Calculations with LDA in VASP tell us at which share of In replaced by Ga the mean nearest-neighbour distance of In4SbP3 (P-43m) equals 2.4155 Å within 0.0090 Å. The available runs use 0, 25, 50, 75 and 100 %, and nothing lies in between.

We start at 25 % and obtain 2.4708 Å. The result lies above the target, and one run leaves the direction open. We therefore calculate at 0 % and find 2.5760 Å. The direction is wrong, so we switch sides and calculate at 50 %. The result is 2.4461 Å. The value moves toward the target without reaching it. A run further on, at 100 %, returns 2.3905 Å. A straight line through the last two runs reaches the target at about 78 %. The nearest available setting is 75 %, and it gives 2.4176 Å. The search ends here, since the result matches 2.4155 Å within the tolerance.

The table lists each of these runs in turn, from first to last.

\begin{tabular}{lr}
\hline
share replaced (\%) & mean nearest-neighbour distance (Å) \\
\hline
25 & 2.4708 \\
0 & 2.5760 \\
50 & 2.4461 \\
100 & 2.3905 \\
75 & 2.4176 \\
\hline
\end{tabular}